**Point defects in crystals that contain titanium: picking a crystal by its defect formation energy**

We search 8 point defects in crystals that contain titanium for a defect formation energy of 3.932 eV within 0.200 eV, computing one candidate at a time with PBEsol in the unnamed plane-wave code.

The table below lists the outward shift of the neighbours of each candidate, taken from earlier calculations.

| candidate | crystal structure | defect | mean outward shift of neighbours (Å) |
|---|---|---|---|
| Ti3VSi4 | Pmmm | Si-on-V antisite, cell of 32 atoms | 0.02 |
| TiMoN2 | C2/m | Mo vacancy (site 3 of 3), cell of 31 atoms | 0.05 |
| Ti3NbO8 | Cmmm | O vacancy (site 3 of 3), cell of 23 atoms | 0.34 |
| Ti2Pt2SiGe | R3m | Ge-on-Ti antisite (site 1 of 2), cell of 24 atoms | -0.02 |
| Hf2Ti2NbN5 | R3m | Hf-on-Nb antisite, cell of 40 atoms | -0.01 |
| Sc3TiN4 | Pm-3m | N vacancy (next to 6 Sc), cell of 31 atoms | 0.06 |
| ZrTi3Mo4Si8 | C2 | Ti-on-Mo antisite (next to 6 Si), cell of 32 atoms | 0.05 |
| TiAl5Co | P4/mmm | Co-on-Al antisite (11-fold site), cell of 28 atoms | -0.08 |

We pick candidates with a simple rule that holds for point defects in crystals that contain titanium: a larger outward shift of the neighbours usually comes with a higher defect formation energy.

1. The first candidate is the Co-on-Al antisite in TiAl5Co, and its defect formation energy comes out as 0.462 eV.
2. That is too low, so the next candidate has a larger outward shift of the neighbours: the N vacancy in Sc3TiN4, with 0.06 Å. It gives 4.028 eV.

The value is close enough to 3.932 eV, so this crystal is the answer.